# Finding the pressure that gives NaCl (rock salt) the wanted volume per atom

At which pressure does the volume per atom of NaCl (rock salt) reach 18.772 Å³, within 0.200 Å³? We answer this with PBEsol calculations in Quantum ESPRESSO 7.5. We can run the calculations only at 0, 2, 4 and 6 GPa.

We start at 4 GPa and get 19.631 Å³. With the value too high, we turn to 6 GPa, because pressure lowers the volume per atom. This run gives 18.823 Å³. This lies within the tolerance, so the search stops here after two runs.